This search looked for a crystal among 9 crystals of space group Cmmm whose mean nearest-neighbour distance was 2.3686 Å to within 0.0200 Å. Each candidate was calculated separately with r2SCAN+D3(BJ)-ATM in the unnamed code.

Values of mean atomic mass, available in advance for all candidates, are listed here.

| candidate | mean atomic mass (u) |
|---|---|
| GaAuF4 | 57.11 |
| Ta2S5 | 74.60 |
| TiSi3O8 | 21.68 |
| ZrSi3O8 | 25.29 |
| Ta2Se5 | 108.11 |
| TiIrO4 | 50.68 |
| SrCaTi2O6 | 31.94 |
| ZrSiO4 | 30.55 |
| ZrTi3O8 | 30.23 |

For crystals of space group Cmmm, earlier results indicated that mean nearest-neighbour distance mostly rose with mean atomic mass, with a higher mean atomic mass giving a larger mean nearest-neighbour distance. Candidates were chosen accordingly. Starting with SrCaTi2O6, the result was 2.0612 Å. Since the last result fell short of the target, Ta2S5 was tried next, as its mean atomic mass of 74.60 u was higher. It gave 2.3756 Å. The tolerance was met with this crystal, and the search ended.